Which of 10 silver-doped crystals has a change in volume per atom of 1.58 %, within 0.20 %? The change in volume per atom is calculated with PBE in VASP 6.6.1, one candidate at a time. The table below lists the distance to the site's neighbours of each candidate, taken from earlier calculations.

| candidate | crystal structure | defect | mean distance to neighbours (Å) |
|---|---|---|---|
| Sr2TiSnO6 | I4/m | Ag-doped, cell of 40 atoms | 2.8878 |
| Mn3Zn2O8 | P6_3mc | Ag-doped, cell of 26 atoms | 2.1180 |
| MgCdSeS | P3m1 | Ag-doped, cell of 36 atoms | 2.5776 |
| PtIr3 | Cmmm | Ag-doped, cell of 32 atoms | 2.7766 |
| SrCl2 | fluorite | Ag-doped, cell of 24 atoms | 2.9739 |
| Mg4ZnO5 | R-3m | Ag-doped, cell of 40 atoms | 2.2682 |
| Zr2Pt2SiGe | R3m | Ag-doped, cell of 24 atoms | 2.7046 |
| LiCdPO4 | C2 | Ag-doped, +1.6% biaxial strain in the (110) plane, cell of 35 atoms | 2.2618 |
| Mg3ZnF8 | Pmmm | Ag-doped, cell of 36 atoms | 2.2123 |
| In | bcc | Ag-doped, cell of 32 atoms | 3.1108 |

Earlier results for silver-doped crystals show that those with a larger distance to the site's neighbours mostly have a smaller change in volume per atom, and this guides the choice.

The search begins with Ag-doped LiCdPO4, which gives -0.18 %. Too low. Next comes Ag-doped Mn3Zn2O8, whose distance to the site's neighbours is smaller at 2.1180 Å, and it gives 3.29 %. The last two results, joined by a straight line, suggest a distance to the site's neighbours near 2.1889 Å. Next is Ag-doped Mg3ZnF8 (2.2123 Å), the closest remaining, with 2.72 %. Across three runs, the search did not find the wanted crystal. Going by the results and the guiding rule, its distance to the site's neighbours ought to be between 2.2123 Å and 2.2618 Å. None of the untried candidates is in that range. The closest result came from Ag-doped Mg3ZnF8, at 2.72 %.